# Finding the pressure that gives NaMoS3 (cubic perovskite) a target volume per atom

Aim: find the pressure at which NaMoS3 (cubic perovskite) has a volume per atom of 20.7 Å³, within 0.1 Å³, using PBE in GPAW. Settings are limited to 0, 1.5, 3 and 6 GPa.

A first run at 0 GPa yields 21.3 Å³. Pressure lowers the volume per atom. With the current value too high, the next setting is 1.5 GPa, which yields 20.9 Å³. The last step moved toward the target but fell short, so the next run is at 3 GPa, further on. It gives 20.6 Å³. The result is within tolerance, which ends the search after three runs.

All runs described above, in the order they were made:

```json
[
  {"pressure (GPa)": 0, "volume per atom (Å³)": 21.3},
  {"pressure (GPa)": 1.5, "volume per atom (Å³)": 20.9},
  {"pressure (GPa)": 3, "volume per atom (Å³)": 20.6}
]
```